Target: a formation energy of -0.654 eV/atom, within 0.080 eV/atom. Candidates: 13 crystals that contain tantalum. Each is calculated in turn with PBEsol in VASP 6.6.1. The mean atomic mass is available for all candidates. The table shows it.

| candidate | structure | mean atomic mass (u) |
|---|---|---|
| TaBi2PO8 | P2/c | 63.2 |
| TaNbN2 | Pc | 75.5 |
| Ta7Ni6 | R-3m | 124.5 |
| Ta2Nb4Se15 | Cm | 91.3 |
| TaWMo2C4 | P-6m2 | 75.6 |
| TiTaNbSi3 | I4mm | 67.7 |
| Ta3C2N | R32 | 96.8 |
| TaSi2GeO8 | Pmm2 | 36.5 |
| LiTa2AgO6 | R-3 | 57.3 |
| Ta3Nb4P7 | C2/m | 80.8 |
| TaRh6W | P4/mmm | 122.8 |
| ScTaGe2O6 | Pmm2 | 46.7 |
| TaInNi2 | Heusler | 103.3 |

Among crystals that contain tantalum, a higher mean atomic mass mostly goes with a higher formation energy. Earlier results show this. The search uses it as a guide.

The first calculation is for Ta7Ni6. The result is -0.281 eV/atom. Too high. The next pick is TaInNi2, whose mean atomic mass is lower, at 103.3 u. It gives -0.208 eV/atom. TaInNi2 did not bring the result closer. The mean atomic mass is only a rough guide. Since the value is too high, Ta3C2N follows. Its mean atomic mass of 96.8 u is lower. The calculation gives -0.641 eV/atom. Its value meets the target of -0.654 eV/atom within the tolerance. The search stops with this crystal.